**SnSiO4 (P2_1): setting effective electron mass by pressure**

Target for SnSiO4 (P2_1): effective electron mass of 0.470 mₑ, tolerance 0.010 mₑ. The setting varied is pressure. Calculations use PBE in VASP 6.6.1. Only 0, 1.5, 3, 4.5 and 6 GPa are open for calculation.

The first calculation, at 6 GPa, returns 0.394 mₑ. Too low on the first run, which already used an extreme setting. The search can only continue on the opposite side. 3 GPa gives 0.505 mₑ. A straight line through the last two runs reaches the target near 3.9 GPa. Nearest available setting 4.5 GPa gives 0.477 mₑ. This result is close enough to 0.470 mₑ, and the search ends.

Runs so far, in the order they were carried out:

```
pressure (GPa)  electron mass (mₑ)
6                            0.394
3                            0.505
4.5                          0.477
```